We have 11 crystals of three elements and want one whose volume per atom is 10.1 Å³, plus or minus 0.5 Å³. One candidate at a time, we calculate it with PBE in the unnamed code.

Here's the mean atomic mass of each candidate, known before we start.

| candidate | mean atomic mass (u) |
|---|---|
| NiIr2Si6 (Immm) | 68 |
| LaScTe (P4/nmm) | 104 |
| Mo2SiC (R-3m) | 58 |
| Sr6GaN5 (P6_3/mcm) | 55 |
| Ti3AlC2 (P6_3/mmc) | 32 |
| Ga3AlN4 (C2/m) | 37 |
| LiSbSe2 (Cmme) | 72 |
| TiMoN2 (P6_3/mmc) | 43 |
| Ti5CoSb2 (I4/mcm) | 68 |
| Fe2Co2Ni (R3m) | 58 |
| Al3CoRu2 (Pmmm) | 57 |

Among crystals of three elements, a higher mean atomic mass has mostly gone with a larger volume per atom in earlier results, so we can use the mean atomic mass as a guide. The first candidate is Sr6GaN5, which gives 21.2 Å³. Since that's too high, we look for a lower mean atomic mass. For Ga3AlN4 the mean atomic mass is 37 u, and the result is 9.4 Å³. The linear estimate says a mean atomic mass of about 38 u. The best match left is TiMoN2, with 43 u, and it comes out at 9.9 Å³. That is within the tolerance, so this crystal is the one we were looking for, found after three runs.